Task: find which of 9 crystals of space group Pm has an effective hole mass of 0.116 mₑ, within 0.010 mₑ. The effective hole mass is calculated for one candidate at a time, with GLLB-SC in GPAW. Structures were not relaxed in these runs. They had been relaxed earlier with r2SCAN+rVV10. The candidates and their band gap, as found in earlier calculations, are as follows.

| candidate | band gap (eV) |
|---|---|
| Sn4Se3S | 1.147 |
| Sn4Te2SeS | 0.931 |
| Ge3PbSe4 | 1.342 |
| GeSnSeS | 1.133 |
| Ge4Te2SeS | 0.815 |
| Ge3SnTeSe3 | 0.984 |
| Ge4Se3S | 1.629 |
| Ge2Sn2Te3Se | 0.704 |
| Ge4Te3S | 0.329 |

Earlier results on crystals of space group Pm are used here. In that group, the effective hole mass is mostly larger where the band gap is larger.

The first run is on Sn4Se3S. It gives 0.390 mₑ. Too high, so we look for a smaller band gap. Ge4Te2SeS has 0.815 eV. It gives 0.239 mₑ. Above target. Next candidate: Ge2Sn2Te3Se, whose band gap is smaller at 0.704 eV. Result: 0.354 mₑ. The result for Ge2Sn2Te3Se moved away from the target, against the rule of thumb. The band gap does not decide alone. The search continues. With the result too high, I selected Ge4Te3S, which has a smaller band gap of 0.329 eV. It yielded 0.120 mₑ. This is the crystal in question, and the search is done.